Question: at which pressure does the lattice parameter c of Zn3AlPt3Sn (Amm2) reach 8.07 Å, within 0.01 Å? Answered by calculations with PBE in VASP. Available settings for the runs: 0, 3, 6 and 12 GPa. No other values can be run.

Initial setting 3 GPa. Result: 8.21 Å.

Value too high at this point. Because pressure usually shortens the lattice parameters, the correction points toward 12 GPa. Run at 12 GPa: 8.07 Å. The target was 8.07 Å, and this result is within tolerance. Done.